Finding the share of Ga replaced by Al that gives Ga2CdSe4 (I-4) the wanted mean nearest-neighbour distance

At which share of Ga replaced by Al does the mean nearest-neighbour distance of Ga2CdSe4 (I-4) come to 2.4472 Å, within 0.0010 Å? We answer this with calculations using r2SCAN in VASP. Calculations were possible only at 0, 25, 50, 75 and 100 %.

The first run, at 75 %, gives 2.4378 Å.

The value is below the target. With only one run we cannot tell which direction helps, so we try 25 % as well, which gives 2.4478 Å.

Since the result now agrees with the target within the tolerance, no further runs are needed.

From interpolation between the runs, exactly 2.4472 Å corresponds to roughly 28.0 %.